The question is simple: for which thickness of a film with (100) faces does the surface energy of Ge3C (P-4m2) come to 0.94 J/m², within a margin of 0.02 J/m²? Calculations with PBEsol in GPAW supply the answer. Only certain settings are open to the calculations here, namely 5.4, 9.1, 12.7 and 16.3 Å.

Starting at 5.4 Å, we obtain 1.10 J/m².

The search began at an extreme setting, and the result came out too high. That leaves settings on one side only. Trying 12.7 Å next gives 0.73 J/m².

Because the target falls between the results for 5.4 Å and 12.7 Å, the next setting is 9.1 Å, which lies between them. It gives 0.94 J/m².

This falls within the tolerance of the target, and the search ends after three runs.